The aim is to find, among 10 crystals that contain barium, a crystal with a bulk modulus of 31.3 GPa, allowing 6.0 GPa. Calculations with r2SCAN+rVV10 in the unnamed code are done for one candidate after another. Earlier calculations provide the mean nearest-neighbour distance for all of the candidates, summarised in the table that follows.

| candidate | mean nearest-neighbour distance (Å) |
|---|---|
| BaO2 (I4/mmm) | 1.87 |
| Ba2SiN2Cl2 (C2/m) | 2.36 |
| Ba4CdHgSn2 (R-3m) | 3.62 |
| Ba2TiPbO6 (P4mm) | 2.14 |
| Ba3SrSi8 (R32) | 2.73 |
| BaPbO2 (R-3m) | 2.30 |
| Ba2TaAlO6 (Fm-3m) | 2.14 |
| BaTiO3 (cubic perovskite) | 2.16 |
| Ba3BPO3 (P6_3/mmc) | 2.14 |
| Ba2TiPbO6 (Fm-3m) | 2.17 |

Among crystals that contain barium, a larger mean nearest-neighbour distance has mostly gone together with a lower bulk modulus in earlier results, and the search makes use of this.

The search starts with BaPbO2, whose bulk modulus is found to be 44.5 GPa. Being above the target, this result leads us to Ba3SrSi8, which has a larger mean nearest-neighbour distance of 2.73 Å. The calculation returns 60.2 GPa. For Ba3SrSi8, the value moved the wrong way despite its mean nearest-neighbour distance, which shows that other factors play a part. The search goes on. Since the value is too high, we move to a crystal with a larger mean nearest-neighbour distance, namely Ba4CdHgSn2 at 3.62 Å. Its result is 28.5 GPa. That crystal meets the target within the tolerance, so the search concludes here, having taken three runs.